We ask at which share of N replaced by C the mean nearest-neighbour distance of Nb2N (P-31m) reaches 2.1917 Å within 0.0010 Å, and answer this with PET-MAD-S 1.6 calculations in UPET. We compute this quantity only at 0, 33.3, 66.7 and 100 %.

At 0 %, the calculation yields 2.1631 Å. Because the first run sits at an extreme setting and its value falls short of the target, every remaining candidate lies on one side. The next run uses 66.7 % and yields 2.1752 Å.

Since the step points in the right direction but is too small, the next run is at 100 %. It yields 2.1923 Å. With this value inside the tolerance around the target of 2.1917 Å, the search concludes.